Finding the biaxial strain in the (0001) plane at which NaNO3 (R-3c) reaches a chosen volume per atom

Here I looked for the biaxial strain in the (0001) plane that gives NaNO3 (R-3c) a volume per atom of 12.26 Å³, allowing a deviation of 0.03 Å³. All runs used PET-OMAD-S in UPET. One thing to be aware of is that the setting cannot be varied freely. Runs are possible at -2.4, -1.2, 0, +1.2 and +2.4 % and at no other values.

A first run at +2.4 % gives 12.79 Å³. The current result is too high, and stretching a crystal usually gives it more volume. Putting those two together, the next setting to try was +1.2 %. It gave 12.64 Å³. The last two points, joined by a straight line, hit the target at about -1.8 %. The nearest setting to that is -2.4 %, which comes out at 12.24 Å³. Since this is within the tolerance, the search is finished, with three runs in total.